We want the biaxial strain in the (001) plane at which K6TaNbO16 (C2) has a volume per atom of 15.55 Å³, give or take 0.02 Å³. The runs below use MACE-MPA-0+D3(BJ) in MACE. You can't pick an arbitrary value here. Runs are possible only at -3, -2, -1 and 0 %.

Starting at 0 %, the run gives 15.70 Å³. The value so far is too high. Since stretching a crystal usually gives it more volume, the next setting to try is −2 %, and that gives 15.41 Å³. A linear estimate from the last two runs says about −1.0 %. So the next run is at −1 %, the nearest available, giving 15.55 Å³. The result is within the tolerance around the target, which ends the search after three runs.